Aim: the biaxial strain in the (0001) plane that brings the strain normal to the plane of Ca3Ag3As2P (P-6) to 0.921 %, within 0.200 %. Method: PBEsol in the unnamed plane-wave code. I can run the calculations only at the following settings: -2.4, -1.2, +1.2 and +2.4 %.

I start at +1.2 %. The result is -0.881 %.

So far the value is too low. It is known that a crystal that is stretched in a plane usually gets thinner across it. I therefore choose -1.2 % as the next setting and obtain 0.905 %. This is within the tolerance, so I stop here.